We looked for a shortest interatomic distance of 3.10 Å, within 0.03 Å, among 10 crystals that contain bismuth. One candidate at a time was calculated with r2SCAN in the unnamed plane-wave code. The mean atomic mass of each candidate is already known and is listed below.

| candidate | mean atomic mass (u) |
|---|---|
| Cs2AgBiBr6 (Fm-3m) | 106.21 |
| Cs2AgBiF6 (Fm-3m) | 69.67 |
| BiAs (zinc blende) | 141.95 |
| BiVO4 (I4_1/a) | 53.99 |
| InBi (zinc blende) | 161.90 |
| BiSeBr (Pnma) | 122.62 |
| LuBi (rock salt) | 191.97 |
| ScBi (rock salt) | 126.97 |
| BiP (rock salt) | 119.98 |
| BiF3 (ReO3 type) | 66.49 |

Earlier results for crystals that contain bismuth show that those with a higher mean atomic mass mostly have a larger shortest interatomic distance. This trend guides the choice of candidates.

For the first candidate, Cs2AgBiF6, the shortest interatomic distance came out as 2.26 Å.

Since the value was below the target, we chose a crystal with a higher mean atomic mass. The choice was InBi, at 161.90 u, which gave 2.93 Å.

Drawing a straight line through the last two results gives a mean atomic mass of about 185.30 u for the target. We chose LuBi, at 191.97 u, and obtained 3.10 Å.

It is therefore the crystal that was looked for. The search required three runs.